The question is which pressure gives SiGeO4 (P6_3) a volume per atom of 14.4 Å³, with a tolerance of 0.1 Å³. Runs with WC in GPAW 26.7.0 settle it. The setting must come from the list 0, 3, 6, 9 and 12 GPa, as these are the only values at which a run is possible.

A first calculation at 0 GPa returns 16.8 Å³. So far the value is too high. Given that pressure lowers the volume per atom, the search turns to 6 GPa, where the calculation yields 14.9 Å³.

The last step goes the right way but not far enough, so we move on to 12 GPa. It gives 14.0 Å³. A straight line through the last two runs reaches the target at about 9.3 GPa. The nearest available setting is 9 GPa, and it gives 14.4 Å³. The value falls within the tolerance, which concludes the search.